Identification of a crystal with a prescribed Fermi velocity among crystals that contain platinum

Among 14 crystals that contain platinum, a crystal with a Fermi velocity of 5.3 ×10⁵ m/s within 0.1 ×10⁵ m/s is sought. The candidates are calculated one after another with LDA in VASP. Prior to these calculations, the structures were relaxed with PBEsol. The table below lists the known mean atomic mass of each candidate.

| candidate | mean atomic mass (u) |
|---|---|
| Fe2NiPt (Pmm2) | 91 |
| CoPt2Rh (C2/m) | 138 |
| Ga2FePt (P4/mmm) | 98 |
| AlCoPt (I4mm) | 94 |
| FeCoNiPt (P2/m) | 92 |
| ZnTlPt2 (P4/mmm) | 165 |
| LaZnPt2 (P4/mmm) | 149 |
| FePt (P4/mmm) | 125 |
| Fe3Pt (Cu3Au type) | 91 |
| CoPtSiGe (P4mm) | 89 |
| CoPt (WC type) | 127 |
| FeNi2Pt (Pmmm) | 92 |
| CrPtTe2 (P-3m1) | 126 |
| Fe2NiPt (Pmmm) | 91 |

Among crystals that contain platinum, a higher mean atomic mass has been found in earlier results to go mostly with a higher Fermi velocity, and the selection was guided accordingly.

1. The first crystal examined is FeCoNiPt, and its Fermi velocity is 3.1 ×10⁵ m/s.
2. To raise the result, a crystal with a higher mean atomic mass is selected: CoPt2Rh (138 u). Its calculation yields 2.9 ×10⁵ m/s.
3. For CoPt2Rh, the result departs from the target rather than approaching it, which shows that the mean atomic mass does not fully determine the outcome. The search proceeds. To raise the result, a crystal with a higher mean atomic mass is selected: ZnTlPt2 (165 u). Its calculation yields 5.3 ×10⁵ m/s.

This crystal is therefore the one that was sought, and the search was concluded after three runs.